In this example, the question is which of 9 crystals of space group Pmm2 that contain phosphorus has a maximum zone-centre phonon frequency without LO shift of 412.35 cm⁻¹, within 5.00 cm⁻¹. We calculate the maximum zone-centre phonon frequency without LO shift for one candidate at a time, using PET-OMat-S in UPET.

Before we start, let's look at the bulk modulus of each candidate, as found in earlier calculations.

```
candidate     bulk modulus (GPa)
AlInAsP                    63.32
Al6Sb5P                    52.10
In6Sb5P                    39.47
Ta3VP4                    189.70
Na4Co4As3P                 40.51
In4SbAs2P                  46.45
Ga2In2SbAs2P               51.44
Ga6Sb5P                    47.24
Al8As7P                    69.13
```

Since earlier results for crystals of space group Pmm2 that contain phosphorus show that a higher bulk modulus mostly comes with a higher maximum zone-centre phonon frequency without LO shift, the bulk modulus gives us a hint about where to look. To start, we calculate Na4Co4As3P and obtain 358.52 cm⁻¹. Because the result is too low, we choose Al8As7P, whose bulk modulus of 69.13 GPa is higher. Its result is 410.78 cm⁻¹. Here we have found the crystal we wanted, after two runs.